Band gap of ZrHfTeO3 (single layer) as a function of strain along a shortest lattice vector under uniaxial stress

Calculations with PBE, performed in GPAW, are used to determine the strain along a shortest lattice vector under uniaxial stress at which ZrHfTeO3 (single layer) attains a band gap of 0.790 eV, within 0.010 eV. Results may be obtained at -1, 0, +1 and +2 %, but not at intermediate or other settings.

A first calculation at 0 % gives a value of 0.967 eV. This value is too high, and a single run does not show which way to go. A second run is therefore made at +2 %, giving 0.787 eV. With 0.787 eV at +2 %, the target is met after two runs. By interpolation between the calculated points, the setting for exactly 0.790 eV is about +1.97 %.